Targeting a specified lattice parameter b in AlB2N3 (Amm2) through control of pressure

This search seeks the pressure for which AlB2N3 (Amm2) has a lattice parameter b of 2.693 Å, with a tolerance of 0.001 Å. Each run is a PBE+D3(BJ) calculation performed in VASP. Within this study, a crystal can be evaluated at 0, 1, 2, 3 and 4 GPa only.

Starting at 0 GPa, one obtains 2.698 Å. So far the value is too high. It is known that pressure usually shortens the lattice parameters. The search therefore moves to 2 GPa, and the result is 2.690 Å. A linear estimate from the two latest runs gives approximately 1.2 GPa. The nearest available setting is 1 GPa, where the result is 2.694 Å. With this result inside the tolerance, the search is complete after three runs.